At which pressure does the lattice parameter a of TaVN2 (P-6m2) come to 2.834 Å, within 0.002 Å? Calculations with PET-MAD-S 1.6 in UPET 0.3.1 answer this. The settings that can be run are 0, 3, 6 and 12 GPa, and nothing in between.

A first calculation at 0 GPa yields 2.856 Å.

So far the result is too high, and it is known that pressure usually shortens the lattice parameters. The search therefore continues with 3 GPa and obtains 2.845 Å.

From a linear estimate based on the last two runs, the target lies near 6.0 GPa. The closest setting we can use is 6 GPa, giving 2.834 Å.

This result lies within the tolerance, and the search ends here.